For PtS (P4_2/mmc), which thickness of a film with (101) faces gives a minimum direct gap of 0.405 eV, to within 0.010 eV? Calculations with RPBE, run in GPAW 26.7.0, will tell us. Before these calculations, all structures were relaxed using PBE. Calculations are possible at 9.2, 12.2, 15.3 and 18.3 Å, but not at any setting in between.

A first run at 18.3 Å yields 0.382 eV.

At the extreme setting the value is too low. With no setting further out to try, the search has to continue on the opposite side, and 15.3 Å is the next candidate. Its result is 0.411 eV. This result is close enough to the target, so no further runs are needed.